Finding the biaxial strain in the (100) plane at which Zn5HgTe6 (Cm) reaches a given mean nearest-neighbour distance

The mean nearest-neighbour distance of Zn5HgTe6 (Cm) depends on the biaxial strain in the (100) plane. We seek the setting that gives 2.630 Å, within 0.003 Å, using calculations with PBEsol in VASP 6.6.1. The admissible settings for a run are -3, -2, -1 and 0 %. No other values can be treated.

Starting at 0 %, we obtain 2.639 Å. Because stretching a crystal usually moves its atoms apart, a result that is too high tells us on which side of the current setting to look. The next run uses -2 % and yields 2.612 Å. From a linear estimate based on the last two runs, the target should be reached at about -0.7 %. The run at -1 %, the nearest possible setting, gives 2.625 Å. Between the neighbouring settings -1 % and 0 % the result passes through the target value 2.630 Å, but neither setting brings it within the tolerance. The best available choice is -1 %, which gives 2.625 Å. A linear estimate between the two results places the target near -0.6 %.